Runs with r2SCAN in VASP are used to locate the strain along [001] under uniaxial stress at which the mean nearest-neighbour distance of TaNO (P2_1/c) equals 2.0316 Å, within 0.0006 Å. Available settings for the runs: -3.6, -2.4, -1.2 and 0 %. No other values can be run.

The first calculation, at 0 %, yields 2.0259 Å. The starting setting was the end of the available range, and its value was too low. The search can move in one direction only. Next: -2.4 %, giving 2.0317 Å. That meets the target 2.0316 Å within tolerance. Search stopped after two runs.